**Phonon-limited hole mobility at 300 K of BN (P6_3/mmc) as a function of strain along [1-100] under uniaxial stress**

Goal: the strain along [1-100] under uniaxial stress where BN (P6_3/mmc)'s phonon-limited hole mobility at 300 K comes to 115.13 cm²/(V s), within 2.00 cm²/(V s). Calculations are done with r2SCAN+rVV10 in VASP. For the mobility, the bands were fitted to HSE06 in VASP, and the electron–phonon couplings come from a GGA in Quantum ESPRESSO. Runs are possible only at 0, +1.2, +2.4 and +3.6 %.

At +2.4 %, the first run gives 102.19 cm²/(V s).

The result is too low. To find which way to go, the next run is at +1.2 %. It gives 90.61 cm²/(V s).

From the last two runs, a straight line puts the target at about +3.7 %. The nearest setting is +3.6 %. There we get 115.97 cm²/(V s).

The value lies within the tolerance, so we stop.